The goal is to find, among 11 crystals with the cubic perovskite structure that contain oxygen, one with a lattice parameter a of 4.09 Å to within 0.01 Å. We compute the lattice parameter a candidate by candidate, using MACE-MPA-0 in MACE 0.3.16. Each candidate comes with a known mean atomic mass:

<table>
<tr><th>candidate</th><th>mean atomic mass (u)</th></tr>
<tr><td>SrGeO3</td><td>42</td></tr>
<tr><td>NbPbO3</td><td>70</td></tr>
<tr><td>SrSiO3</td><td>33</td></tr>
<tr><td>RbTaO3</td><td>63</td></tr>
<tr><td>ScBiO3</td><td>60</td></tr>
<tr><td>LaCrO3</td><td>48</td></tr>
<tr><td>SrPbO3</td><td>69</td></tr>
<tr><td>SrSnO3</td><td>51</td></tr>
<tr><td>TiGaO3</td><td>33</td></tr>
<tr><td>BaVO3</td><td>47</td></tr>
<tr><td>NaNbO3</td><td>33</td></tr>
</table>

Going by earlier results for crystals with the cubic perovskite structure that contain oxygen, those whose mean atomic mass is higher mostly have a lattice parameter a that is larger. That steers the next pick.

Starting with SrPbO3, we get a lattice parameter a of 4.29 Å. The result exceeds the target, and the search turns to a lower mean atomic mass. The choice is LaCrO3, at 48 u, which yields 3.93 Å. If the change between the last two results were linear, the target would sit at a mean atomic mass of about 57 u. Among those left, ScBiO3 is closest at 60 u. It gives 4.09 Å. So the search ends at ScBiO3, with 4.09 Å, after three runs.